The biaxial strain in the (010) plane at which Sn4Se5S3 (Cm) reaches a target minimum direct gap

Which biaxial strain in the (010) plane yields a minimum direct gap of 1.01 eV (within 0.01 eV) for Sn4Se5S3 (Cm)? We answer with HSE06@PBE calculations in GPAW. The structures come from a prior relaxation with r2SCAN. Only -2, -1, 0, +1 and +2 % are available as settings for the runs.

We begin with -1 %. The result is 1.15 eV. The value is too high. A single run cannot show the direction, so a second run at +1 % follows and gives 1.05 eV. A linear estimate puts the target at about +1.8 %. The closest available setting is +2 %, which yields 0.99 eV. The target 1.01 eV lies between the results for +1 % and +2 %, which are neighbouring settings, but neither result falls within the tolerance. The closest is +2 %, with 0.99 eV. A straight line between the two results reaches the target at about +1.7 %.

The table lists every run described above, in the order in which we make them.

```
strain (%)  minimum direct gap (eV)
-1                             1.15
1                              1.05
2                              0.99
```